The thickness of a film with (110) faces at which AlIr (CsCl type) reaches a set mean nearest-neighbour distance

The mean nearest-neighbour distance of AlIr (CsCl type) depends on the thickness of a film with (110) faces. The aim is a value of 2.5742 Å, within 0.0020 Å. The runs use LDA in VASP. Calculations are available only at 4.2, 6.3, 8.4 and 10.5 Å.

The starting point is 6.3 Å. There the value is 2.5428 Å. The result is too low. A single run cannot show the direction. The next run is at 10.5 Å, and it gives 2.5301 Å. This step went in the wrong direction. A run on the other side, at 4.2 Å, gives 2.5731 Å. This value is close enough to the target. The search is complete.

Below, each run appears as one row. The rows follow the order in which the runs were made.

```
thickness (Å)  mean nearest-neighbour distance (Å)
6.3                                         2.5428
10.5                                        2.5301
4.2                                         2.5731
```